To find which of 9 crystals of three elements had a band gap of 3.138 eV (tolerance 0.100 eV), I calculated the band gap candidate by candidate using CP2K 2026.2 with PBE. The structures were not relaxed in these runs, as that had already been done with PBEsol. Each candidate's mean atomic mass was known in advance and is given here.

```
candidate         mean atomic mass (u)
SrCaSi (Pnma)                    51.93
Cr2MoSi6 (C222)                  40.94
CrPtSb2 (P-3m1)                 122.65
Mn4Te3Se (Pm-3m)                 85.19
ZrHf2C3 (P-3m1)                  80.71
TaNbC2 (Cm)                      74.47
Na2BrCl (P4/mmm)                 40.33
Ba2OsH6 (Fm-3m)                  52.33
GaAsO4 (P3_121)                  34.77
```

Earlier results for crystals of three elements showed that those with a higher mean atomic mass mostly had a smaller band gap, so I used that to guide the choice.

The first candidate was ZrHf2C3, and its band gap came out as 0.000 eV. The result fell short, so the next pick was GaAsO4, which has a lower mean atomic mass (34.77 u). That gave 3.204 eV. That was within the tolerance of the target, so this crystal was the one I was looking for.